Crystals of three elements: screening by mean nearest-neighbour distance

Target: a mean nearest-neighbour distance of 2.49 Å (within 0.03 Å) among 14 crystals of three elements. Candidates are calculated one at a time with r2SCAN+D3(BJ)-ATM using the unnamed code.

For every candidate the mean atomic mass is available beforehand:

| candidate | structure | mean atomic mass (u) |
|---|---|---|
| ZrHf2Se6 | R-3 | 102.45 |
| GaInS3 | Cmc2_1 | 56.14 |
| Zr4C3O | R-3m | 52.12 |
| Hf3Ge3N8 | Imm2 | 61.82 |
| SiGe4Sn | P3m1 | 72.89 |
| Cs2SeBr6 | Fm-3m | 91.58 |
| CaZnO2 | R-3m | 34.36 |
| MgTaPt2 | P4/mmm | 148.85 |
| Be2PI | R3m | 43.97 |
| Pt8SiGe3 | P4/mmm | 150.55 |
| Al2SeS2 | P-3m1 | 39.41 |
| H3SeC4 | P2_1/c | 16.25 |
| MgZn4O5 | Imm2 | 36.58 |
| Ga2InAs3 | Imm2 | 79.84 |

Among crystals of three elements, a higher mean atomic mass has mostly gone with a larger mean nearest-neighbour distance in earlier results. The choice of the next candidate relies on this, within crystals of three elements only.

The search begins with GaInS3, whose mean nearest-neighbour distance comes out at 2.33 Å. The result falls short of the target. Next is SiGe4Sn, whose mean atomic mass is higher at 72.89 u, and it gives 2.45 Å. Linear estimate: a mean atomic mass of about 78.47 u. The nearest remaining candidate, Ga2InAs3 (79.84 u), gives 2.47 Å. This crystal is the one that was looked for. No further candidates are checked.